# Tuning the mean nearest-neighbour distance of Y2Ti2S2O5 (I4/mmm) by pressure

Using CP2K with PBEsol, we change the pressure for Y2Ti2S2O5 (I4/mmm) until its mean nearest-neighbour distance lies within 0.002 Å of 2.127 Å. The available settings are 0, 4, 8 and 12 GPa, and no others.

We start at 12 GPa and obtain 2.101 Å. So far the result is too low, and pressure usually brings the atoms closer together. The search therefore moves to 4 GPa and obtains 2.128 Å. That meets the target 2.127 Å within the tolerance. Search complete after two runs.